## Finding the strain along [111] under uniaxial stress that gives TbN (rock salt) a desired transverse strain

We want to find the strain along [111] under uniaxial stress at which TbN (rock salt) has a transverse strain of 0.251 %, to within 0.030 %, using PET-OMat-S calculations in UPET. Calculations are available only at the following settings: -1.6, -0.8, +0.8 and +1.6 %.

We begin at +1.6 % and obtain −0.311 %. With the result too low, we can rely on a simple physical fact: a crystal that is stretched in one direction usually shrinks across it. The setting that this suggests next is −0.8 %, and it gives 0.169 %.

Since the last step helped but fell short, we take a further step to −1.6 %, which gives 0.344 %. Neither −1.6 % nor −0.8 % gives a result within the tolerance, although the target of 0.251 % lies between their results. Since they are neighbouring settings, there is nothing left to try. We report −0.8 % as the closest, with 0.169 %, and note that a straight line between the two results reaches the target near −1.17 %.